Among 10 crystals of four elements, we search for one whose band gap is 6.823 eV within 0.200 eV. The candidates are calculated one by one with SCAN0, using VASP. Before these calculations, the structures were relaxed with a different method, r2SCAN. The table below lists the mean atomic mass of each candidate, which is already known.

```
candidate   structure  mean atomic mass (u)
GaInAg2S4         I-4                    66
Na2PC2N          Pmm2                    19
AlGaIn2Sb4      P-4m2                   102
CdCu2SnSe4        I-4                    84
Cu2ZnSnSe4        I-4                    78
La2MgSiO6         R-3                    43
Cu2AgSbS4       I-42m                    61
La2CdSiO6         R-3                    51
La2ZnSiO6         R-3                    47
ScAlSb2O6         R3m                    41
```

In crystals of four elements, as earlier results show, the band gap mostly decreases as the mean atomic mass becomes higher. This served as our guide in the search.

1. The search begins with AlGaIn2Sb4. Its band gap is 1.445 eV.
2. The result is below the target. We therefore pick La2ZnSiO6, whose mean atomic mass is lower at 47 u, and obtain 6.848 eV.

This is within the tolerance of the target value, so this crystal is the one we wanted and no further candidates need to be checked.